### On the biaxial strain in the (001) plane needed for a given volume per atom in SrLa2P2Cl2 (Cc)

To find the biaxial strain in the (001) plane that brings the volume per atom of SrLa2P2Cl2 (Cc) to 26.50 Å³ within 0.03 Å³, runs with PET-MAD-S 1.6 in UPET are made at several settings. Runs could be performed at -1, -0.5, 0, +0.5 and +1 % and at no other settings.

The first run, at 0 %, gives 26.79 Å³. The value so far was too high. Since stretching a crystal usually gives it more volume, the next run moved to −0.5 %, which gave 26.62 Å³.

By a linear estimate from the last two runs, the target lies at about −0.85 %. At −1 %, the nearest setting available, the value is 26.51 Å³. That result is within the tolerance, and no further runs were needed.